We want to know at which biaxial strain in the (10-10) plane the volume per atom of Pd (hcp) comes to 15.530 Å³, allowing 0.030 Å³ either way. rev-vdW-DF2 calculations in CP2K will tell us. Keep in mind that runs exist for -2, -1, 0, +1 and +2 % only.

Our first run is at 0 %. The result is 15.227 Å³.
So far the value is too low. Since stretching a crystal usually gives it more volume, the next run uses +1 %, which gives 15.366 Å³.
A linear estimate based on the last two runs points to about +2.2 %. We take the nearest available setting, +2 %, which gives 15.510 Å³.
This lies within the tolerance of the target, so no further runs are needed.

Here are all of these runs together, in the order we carried them out.

```
strain (%)  volume per atom (Å³)
0                         15.227
1                         15.366
2                         15.510
```